This section looks for the share of Sr replaced by Mg at which the Debye temperature of SrO (rock salt) is 462.6 K, within 10.0 K. All runs use PBEsol+D3(BJ) in SIESTA. Calculations can be carried out only at the following settings: 0, 25, 50 and 75 %.

A first run at 75 % yields 701.2 K. With the first run at the end of the available range and its result too high, all remaining candidates lie on one side. 50 % is tried next and gives 590.9 K.

Next, a linear estimate through the last two runs gives about 21 %, so the run is made at 25 %, the nearest available. It gives 514.6 K. From a linear estimate through the last two runs, the target lies near 8 %. The run at 0 %, the closest available, gives 463.2 K. That result lies within the tolerance, so the search stops here after four runs.